Target: a density of 8.88 g/cm³ (tolerance 0.03 g/cm³) for Ge2Pb5C3 (P3m1), adjusted through the pressure. Method: MACE-MPA-0, MACE. Within this data set, the setting takes the values 0, 1.5, 3 and 4.5 GPa only.

The first run, at 0 GPa, gives 8.63 g/cm³. The value obtained so far is too low, and pressure raises the density. The search therefore moved to 1.5 GPa, where the result is 8.86 g/cm³. This value lies within the tolerance of the target, and the search stops here.